**Setting the density of In4Sb3P (Cm) by variation of biaxial strain in the (010) plane**

For In4Sb3P (Cm), the biaxial strain in the (010) plane was sought at which the density equalled 5.41 g/cm³ to within 0.01 g/cm³. The density was calculated with PBEsol using VASP. Only the settings 0, +0.8, +1.6 and +2.4 % were accessible to the calculations.

Starting at 0 %, the calculation gave a value of 5.53 g/cm³. The current value was too high, and because stretching a crystal usually lowers its density, the search turned to the side this implied. At +1.6 % the result was 5.41 g/cm³. The value was within the tolerance, so the search concluded after two runs.